For Nb2MoCN2 (P-6m2), the thickness of a film with (11-20) faces required to bring the work function to 3.94 eV, within 0.01 eV, was established by a series of PBE calculations with Quantum ESPRESSO. No runs are possible at settings other than 4.4, 5.9, 7.4 and 8.9 Å.

The search was started at 5.9 Å, where 4.09 eV was found.

The value was too high. To establish the direction of the change, a further run was carried out at 4.4 Å, which gave 3.94 eV. This is within the tolerance, and the search was therefore ended.